Screening crystals that contain sodium for a target formation energy

The goal is a crystal with a formation energy of -2.59 eV/atom, within 0.03 eV/atom, from a pool of 8 crystals that contain sodium. Calculations with OFR2, run in VASP, check the candidates one by one.

Each candidate's mean nearest-neighbour distance has been calculated before. The values are as follows.

| candidate | mean nearest-neighbour distance (Å) |
|---|---|
| NaMg4As2P (P4/mmm) | 2.72 |
| CsNa2As (Heusler) | 3.30 |
| CsNa2Sb (Heusler) | 3.44 |
| NaNbO3 (P4mm) | 2.03 |
| CsNa2P (Heusler) | 3.25 |
| Na2O (rutile) | 2.26 |
| CsNa2Bi (Heusler) | 3.51 |
| Na2AlGaS4 (I-4) | 2.38 |

The search is guided by earlier results for crystals that contain sodium, in which a larger mean nearest-neighbour distance usually came with a higher formation energy.

For CsNa2Bi, the first candidate, the result is -0.41 eV/atom.

The result lies above the target. We move to a crystal with a smaller mean nearest-neighbour distance, Na2O (2.26 Å), and get -1.18 eV/atom.

The value is above the target, so the next choice is NaNbO3, with a smaller mean nearest-neighbour distance of 2.03 Å, and it gives -2.59 eV/atom.

This time the value, -2.59 eV/atom for NaNbO3, lies within tolerance, so the search stops after three runs.